The question addressed here is at which pressure the mean nearest-neighbour distance of NiPdGe2 (P2_1/m) comes to 2.3663 Å within 0.0020 Å. Calculations with PBEsol in the unnamed plane-wave code provide the answer. Runs can be carried out at 0, 3, 6 and 12 GPa, and at no other setting.

The opening run is made at 0 GPa and gives 2.3867 Å. The value obtained so far is too high. Since pressure usually brings the atoms closer together, the next run uses 6 GPa, which gives 2.3653 Å. The target of 2.3663 Å is thereby met within the tolerance, and the search ends after two runs. An interpolation between the runs gives about 5.72 GPa for a value of precisely 2.3663 Å.